Among 12 crystals of space group P1 that contain aluminium, we seek one with a volume per atom of 16.27 Å³ ± 0.80 Å³, computing candidates in turn with PBE using VASP 6.6.1. Each candidate's mean atomic mass is available beforehand:

| candidate | mean atomic mass (u) |
|---|---|
| TiAl | 37.42 |
| Al2Cu | 39.17 |
| Al3Ga4N7 | 32.71 |
| Al8O11 | 20.62 |
| Al3BiO3 | 48.27 |
| TaAl3N4 | 39.74 |
| Zr3Al2Si2 | 54.83 |
| Al3Ga2Sb5 | 82.92 |
| Al3InSb4 | 85.35 |
| AlGa2P3 | 43.23 |
| Al4B3Sb | 32.76 |
| TaAl4 | 57.78 |

Among crystals of space group P1 that contain aluminium, a higher mean atomic mass has mostly gone with a larger volume per atom in earlier results, and this guides the search.

The calculation begins with Zr3Al2Si2 and yields 20.87 Å³.

To lower the result, the next candidate has a lower mean atomic mass: AlGa2P3 at 43.23 u, yielding 20.90 Å³.

Contrary to the rule of thumb, AlGa2P3 moved the result away from the target. The mean atomic mass alone does not decide, and the search goes on. Since the value lies above the target, we turn to Al3Ga4N7, whose mean atomic mass is lower at 32.71 u. It gives 12.47 Å³.

Joining the last two results by a straight line gives a mean atomic mass of about 37.45 u for the target. TiAl, with 37.42 u, is nearest and gives 16.54 Å³.

This crystal fulfils the requirement, and the search is complete after four runs.